At what biaxial strain in the (010) plane is the volume per atom of WMoSe4 (Pmmn) 19.970 Å³, to within 0.020 Å³? We find out with PBE+D3(BJ) calculations in VASP 6.6.1. Runs are possible only at -0.5, 0, +0.5 and +1 %.

The first try uses 0 % and yields 19.811 Å³. The value so far is too low. Since stretching a crystal usually gives it more volume, the next run uses +1 %. It gives 20.131 Å³. By a straight line through the two latest runs, the target falls at about +0.50 %. The closest setting, +0.5 %, yields 19.971 Å³. This lies within the tolerance, so the search ends after three runs.